Among 12 crystals that contain caesium, which one has an effective electron mass equal to 1.066 mₑ, to within 0.030 mₑ? We answer this by calculating the effective electron mass of candidates in turn, using PBEsol in GPAW.

From earlier calculations, the minimum direct gap of each candidate is already known, as listed below.

```
candidate,structure,minimum direct gap (eV)
CsPbIBr2,Amm2,1.5
Cs4HfGeCl12,R-3m,2.5
CsTlCl3,Fm-3m,1.4
Cs2KLiCl4,P4mm,4.1
CsNaGeH6,F-43m,1.1
Cs4SnS4,P-43m,2.3
CsAuSe,Cmcm,1.9
CsNaI2O8,R-3m,2.2
CsLuC2O6,C2/c,4.6
Cs2Sn2BrCl5,Cmmm,0.4
Cs2HgBr4,P2_1,2.4
Cs3Rb5O4,R3m,0.6
```

For crystals that contain caesium, earlier results indicate that the effective electron mass is mostly larger where the minimum direct gap is larger. We let this steer the search. Take Cs2HgBr4 first. Its calculated effective electron mass is 0.460 mₑ. To bring the value up, we move to CsLuC2O6, whose minimum direct gap of 4.6 eV is larger. Its result is 1.045 mₑ. That matches the target of 1.066 mₑ, so this crystal is the one sought.